The target is a Debye temperature of 208 K with a tolerance of 10 K, among 9 crystals of three elements. Calculations use rVV10 in the unnamed plane-wave code, one candidate at a time. The table lists the known mean atomic mass of every candidate.

```
candidate,mean atomic mass (u)
PdSeS (P2_1/c),72
ZnWO4 (P2/c),52
TiInP2 (P4/mmm),56
Ga4BiSb3 (I4mm),107
HfPdTe4 (P2/m),133
Co3IrSi4 (R3),60
Ge4SeS3 (R3m),58
Sb4TeSe5 (Cm),101
NiSbS3 (C2/m),55
```

In earlier results on crystals of three elements, the Debye temperature was mostly lower for those with a higher mean atomic mass. This trend guides the choice.

For Ga4BiSb3, the first candidate, the calculated Debye temperature is 129 K. This is too low, so the next candidate has a lower mean atomic mass: PdSeS, at 72 u. It gives 227 K. This is too high, so the next candidate has a higher mean atomic mass: Sb4TeSe5, at 101 u. It gives 210 K. This is the crystal the search was looking for. It took three runs.